Calculations with r2SCAN in GPAW 26.7.0 are made for one candidate at a time, to find which of 12 crystals of space group Cmmm that contain nitrogen has a mean nearest-neighbour distance of 2.1143 Å within 0.0100 Å. For every candidate, the mean atomic mass is already available, as listed below.

```
candidate  mean atomic mass (u)
Zr3HfC2N2                  63.0
Zr3HfN4                    63.5
Y3InN4                     54.7
ScTaN2O                    54.0
Sr4MgZnN4                  49.6
Ti2CN                      30.4
HfTi3N4                    47.3
HfTiN                      80.1
ScNbN2O                    36.4
ZrTi3N4                    36.4
ScInN2                     46.9
Ti4CN3                     30.7
```

For crystals of space group Cmmm that contain nitrogen, a higher mean atomic mass has mostly been found together with a larger mean nearest-neighbour distance. The next candidate is chosen on this basis. For Sr4MgZnN4, taken first, the mean nearest-neighbour distance is found to be 2.1692 Å. Too high a value is obtained, so the search moves to a lower mean atomic mass. For ScInN2, with 46.9 u, the result is 2.2509 Å. Against the rule of thumb, the result for ScInN2 lies further from the target, so other factors besides the mean atomic mass must play a role. The search continues. Since the target has been exceeded, Ti4CN3 is chosen for its lower mean atomic mass of 30.7 u, and it gives 2.1211 Å. The target value of 2.1143 Å is reached with this crystal, after three runs in total.